### Adjusting the pressure to obtain the required minimum direct gap in CdCN2 (R-3m)

This section determines, by rev-vdW-DF2 calculations in Quantum ESPRESSO, the pressure that brings the minimum direct gap of CdCN2 (R-3m) to 2.58 eV with a tolerance of 0.02 eV. Structural relaxation was carried out separately, with PBEsol, before the present calculations were run. Only the settings 0, 5, 10 and 20 GPa are available for these runs.

At 0 GPa, the starting point, the result is 2.30 eV. The first run was made at one end of the range of settings, and its value came out too low. Only settings on one side of it therefore remain, so 10 GPa was run next, giving 2.57 eV. With this the target of 2.58 eV is met to within tolerance, and no further runs are needed.